Which of 13 crystals of space group P4/mmm has an elastic constant C33 of 220 GPa, within 20 GPa? Candidates were calculated one after another with MACE-MPA-0 in MACE. The volume per atom of each candidate, known from earlier calculations, is listed in the following table.

```
candidate,volume per atom (Å³)
MgTiPd2,16.3
NaRu2BiO6,12.4
Mn2NiHg3,17.4
Ca2GaAuO4,13.5
TiVB2,10.7
HfVCN,10.8
InAu6Sn,19.3
Al2CuRh,13.3
Co2NiRu,11.8
In5Ag,25.3
Cr2Fe2C,10.6
TiCu,14.4
Sc6ZnInC2,18.3
```

Guided by earlier results for crystals of space group P4/mmm, candidates were chosen on the basis that a larger volume per atom mostly goes with a lower elastic constant C33 among them.

For NaRu2BiO6, the first candidate, the calculated elastic constant C33 is 260 GPa.

With the value above the target, we turned to Ca2GaAuO4, whose volume per atom is larger at 13.5 Å³, giving 144 GPa.

Following the linear estimate of about 12.8 Å³ for the volume per atom, the next candidate was Al2CuRh (13.3 Å³), which yields 223 GPa.

At 223 GPa, Al2CuRh satisfies the condition.